To find the strain along [0001] under uniaxial stress at which Hg3Te2S (P3m1) had a volume per atom of 31.40 Å³, within 0.01 Å³, a series of PBEsol calculations was run in VASP 6.6.1. The calculations were restricted to the settings -0.75, 0, +0.75 and +1.5 %, and no other values were accessible.

At 0 %, the first run gave 31.48 Å³. The result up to this point had been too high. As stretching a crystal usually gives it more volume, −0.75 % lay on the side that should correct this, and it gave 31.40 Å³. This was within the tolerance, and the search ended there.